This search looks for the share of As replaced by P that gives BePbAs2 (R3m) a lattice parameter a of 3.9255 Å, within 0.0070 Å. Each run is a calculation with r2SCAN in the unnamed plane-wave code. Runs were possible at a fixed set of values, namely 0, 25, 50, 75 and 100 %.

A first run at 25 % returns 3.9918 Å. The result lies above the target. A second run, at 50 %, is needed to find the direction. It yields 3.9503 Å.

Drawing a straight line through the last two results points to about 65 %. The closest setting we can use is 75 %. It gives 3.9231 Å. This result is close enough to the target of 3.9255 Å. The search is over after three runs.